I wanted to find the share of Pt replaced by Ag at which Pt (fcc) has a Young's modulus of 106.3 GPa, give or take 5.0 GPa, and used r2SCAN in VASP to get there. For this I'm restricted to runs at 25, 50, 75 and 100 %.

First I tried 50 %. That gives 118.7 GPa.

This is above the target, but one run isn't enough to know where to go, so the second run was at 25 %, giving 185.0 GPa.

Wrong direction. Going to 100 %, on the other side, gives 84.1 GPa.

A linear estimate from the last two runs gives roughly 83 %, so the next run was at 75 %, the closest I can do, with 106.1 GPa.

That falls inside the tolerance, and the search took four runs in total.